We look for the share of In replaced by Al that brings the lattice parameter c of GaInN2 (R-3m) to 15.53 Å, allowing a tolerance of 0.06 Å. The calculations use PBE in VASP. Calculations are available only at 0, 25, 75 and 100 %, so the answer has to be one of these settings.

The first run, at 75 %, gives 14.77 Å. The result lies below the target, and the direction is not yet known, so we add a run at 25 %. It gives 15.35 Å. A linear estimate based on the last two results gives about 9 %. The closest setting available is 0 %, and there the result is 15.64 Å. The target of 15.53 Å lies between the results for 0 % and 25 %, which are neighbouring settings, but neither result is within the tolerance. The closer of the two is 0 %, at 15.64 Å. A straight line between them would reach the target at about 9 %.